At which biaxial strain in the (100) plane does the Fermi velocity of CsRb (P4/mmm) come to 4.599 ×10⁵ m/s, within 0.005 ×10⁵ m/s? This is determined here by calculations with PW91, carried out in GPAW 26.7.0. Only the settings 0, +1, +2 and +3 % were available for the runs.

At 0 %, the first calculation gives a value of 4.525 ×10⁵ m/s.

The opening run sat at one end of the available settings, and the value it produced was too low. The remaining candidates all lie on one side, so +1 % comes next. Its result is 4.565 ×10⁵ m/s.

According to a straight line through the previous two runs, the target lies at about +1.8 %. At +2 %, the setting closest to this, the calculation gives 4.600 ×10⁵ m/s.

The value is close enough to the target, and the search ends after three runs.